Goal: find which of 9 crystals of space group P3m1 has a transverse speed of sound of 1.844 km/s, within 0.070 km/s. We calculate the transverse speed of sound one candidate at a time with PET-OMat-S in UPET.

For each candidate, the volume per atom is already known from earlier calculations. The table collects these values.

```
candidate	volume per atom (Å³)
CuAuPd2	15.2
Mg4ZnHgAs4	21.4
Hg3SeS2	28.2
Mg3Hg3SeS5	25.6
ZrNbCN	11.8
Mg5HgS6	23.7
TaNbWC3	11.0
Al5GaAs3P3	22.2
Ni2PtIrSi2	13.4
```

Among crystals of space group P3m1, a larger volume per atom mostly goes with a lower transverse speed of sound, according to earlier results. The search uses this to pick candidates.

The calculation for Mg5HgS6, our first pick, gives 2.470 km/s. Too high. We pick Hg3SeS2 with a larger volume per atom of 28.2 Å³ and obtain 1.503 km/s. We fit a straight line to the last two results and find a volume per atom of about 26.6 Å³. Among the rest, Mg3Hg3SeS5 (25.6 Å³) is nearest. It gives 1.869 km/s. This crystal fits 1.844 km/s, so the search closes after three runs.